A target minimum direct gap among crystals that contain nitrogen

Our search covers 13 crystals that contain nitrogen. The target is a minimum direct gap of 0.729 eV with a tolerance of 0.100 eV. Each step is one calculation with PBE+D3(BJ) in CP2K. The crystal structures were relaxed beforehand with PBE, a different method from the one used for these values. The mean atomic mass of every candidate is known beforehand and is shown below.

| candidate | structure | mean atomic mass (u) |
|---|---|---|
| Si3Ge3N8 | Imm2 | 29.59 |
| AlGa5N6 | P31m | 38.30 |
| Al2Ga6P7N | Pm | 43.95 |
| Al2GaAsN2 | P2_1 | 37.77 |
| KSbN2O8 | R-3 | 26.41 |
| Cs2Zn3SN2 | P6/mmm | 65.25 |
| AlB2N3 | Imm2 | 15.10 |
| Sr2NF | R-3m | 52.06 |
| GaN | zinc blende | 41.87 |
| AlGa5N6 | Cm | 38.30 |
| Cs2Zn3TeN2 | P6/mmm | 77.20 |
| AlGaIn2N4 | Pm | 47.80 |
| Si3N4 | P31c | 20.04 |

Among crystals that contain nitrogen, a higher mean atomic mass has mostly gone with a smaller minimum direct gap in earlier results. This helps us decide which candidate to try.

1. We start the search with Si3N4 and obtain 4.776 eV.
2. We are above the target, so the next crystal should have a higher mean atomic mass. Cs2Zn3SN2 fits, with 65.25 u, and gives 0.262 eV.
3. We are below the target, so the next crystal should have a lower mean atomic mass. AlGaIn2N4 fits, with 47.80 u, and gives 0.816 eV.

That value is near enough to the target, and we stop here with this crystal.